**Finding the biaxial strain in the (11-20) plane that gives Al2GaAs3 (P3m1) a wanted volume per atom**

At which biaxial strain in the (11-20) plane does the volume per atom of Al2GaAs3 (P3m1) reach 23.04 Å³, within 0.05 Å³? To answer this, calculations with LDA in VASP are run at several settings. In answering it, we can draw only on calculations at 0, +0.8, +1.6 and +2.4 %, the settings at which runs are possible.

The first run, at 0 %, gives 22.36 Å³. The result up to this point is too low. It is known that stretching a crystal usually gives it more volume, so the setting has to be shifted accordingly, and with +0.8 % the calculation gives 22.61 Å³. A linear estimate from the last two runs places the target at roughly +2.18 %, so the next run is at the nearest available setting, +2.4 %. It gives 23.14 Å³. Because the target falls between the values found at +0.8 % and +2.4 %, we next try +1.6 %, which gives 22.87 Å³. The search ends without a suitable setting. The results for the neighbouring settings +1.6 % and +2.4 % lie on either side of the target of 23.04 Å³, but neither falls within the tolerance. The closer of the two is +2.4 %, with 23.14 Å³, and a straight line between the two results would reach the target at about +2.10 %.